Here the aim is to adjust the biaxial strain in the (001) plane until the mean nearest-neighbour distance of Hf2TiSiO8 (I-4m2) comes within 0.0010 Å of 1.7724 Å. Each run is a calculation with LDA in VASP 6.6.1. The available settings are limited to -1, 0, +1 and +2 %, and the answer must be sought among these.

At 0 %, the calculated value is 1.7689 Å. The value so far is too low. We know that stretching a crystal usually moves its atoms apart, so the next setting to try is +2 %. It gives 1.7816 Å. The last two runs define a straight line, which crosses the target at approximately +0.6 %. At the nearest available setting, +1 %, we obtain 1.7752 Å. The search ends without a setting that meets the tolerance. The target of 1.7724 Å lies between the results for 0 % and +1 %, which are neighbouring settings, but neither result is close enough. The closer of the two is +1 %, with 1.7752 Å. A straight line between the two results reaches the target at about +0.6 %.

The following table summarizes the runs discussed so far, arranged in the sequence in which they were performed.

| strain (%) | mean nearest-neighbour distance (Å) |
|---|---|
| 0 | 1.7689 |
| 2 | 1.7816 |
| 1 | 1.7752 |